**Using the pressure to bring the density of ZnGeN2 (Ima2) to a wanted value**

Problem: at which pressure does the density of ZnGeN2 (Ima2) reach 5.5 g/cm³, within 0.1 g/cm³? We answer this with PBEsol calculations in Quantum ESPRESSO 7.5. Calculations are available only at the following settings: 0, 5, 10, 15 and 20 GPa.

Starting at 0 GPa, the calculation yields 5.2 g/cm³. The value so far is too low. Because pressure raises the density, the next setting should lie on the side this indicates, so we try 10 GPa. It gives 5.9 g/cm³. From a linear estimate based on the last two results, the target lies near 4.3 GPa. At 5 GPa, the closest setting, the result is 5.5 g/cm³. Here the result meets the target within the tolerance, and the search is complete after three runs.